Finding a crystal with the wanted effective electron mass among crystals of space group P6_3/mmc

Which of 8 crystals of space group P6_3/mmc has an effective electron mass of 0.29 mₑ, within 0.02 mₑ? We calculate the effective electron mass one candidate at a time with PBEsol in ABINIT 10.8.3. The table below lists the band gap for each candidate, taken from earlier calculations.

\begin{tabular}{lr}
\hline
candidate & band gap (eV) \\
\hline
Li3N & 1.21 \\
K3Mo2ClO7 & 3.32 \\
Li3Sb & 0.41 \\
LuGaO3 & 2.35 \\
Al5C3N & 1.34 \\
Zn2Al2O5 & 2.05 \\
RbMgBO3 & 4.11 \\
ScAlO3 & 2.82 \\
\hline
\end{tabular}

Past results for crystals of space group P6_3/mmc point the way: a larger band gap has mostly come with a larger effective electron mass, and the choice follows from that.

We start with ScAlO3, which gives an effective electron mass of 0.74 mₑ.

The result is too high, so the next band gap should be smaller. LuGaO3 has 2.35 eV. It gives 0.32 mₑ.

From a straight line through the last two results, the target lies at a band gap of about 2.32 eV. The best match left is Zn2Al2O5, with 2.05 eV, and it gives 0.30 mₑ.

That matches the target of 0.29 mₑ, and the search ends after three runs.